### Finding the biaxial strain in the (11-20) plane at which In2O3 (R-3c) attains a chosen minimum direct gap

Using PBEsol in VASP 6.6.1, I searched for the biaxial strain in the (11-20) plane at which the calculated minimum direct gap of In2O3 (R-3c) equals 1.081 eV to within 0.009 eV. Calculations can be carried out only at the following settings: -1.5, -0.75, 0, +0.75 and +1.5 %.

My first run used 0 % and gave a value of 1.142 eV.

The result is too high, but one point cannot show the direction of change, so I added a run at -0.75 %. This gave 1.167 eV.

A straight line through the last two runs reaches the target at about +1.83 %. The nearest available setting is +1.5 %, which gave 1.008 eV.

From a linear estimate through the last two points, the target should lie at roughly +0.47 %. I chose +0.75 % as the nearest available setting, which gave 1.075 eV.

With this value inside the tolerance, I stopped the search after four runs in total.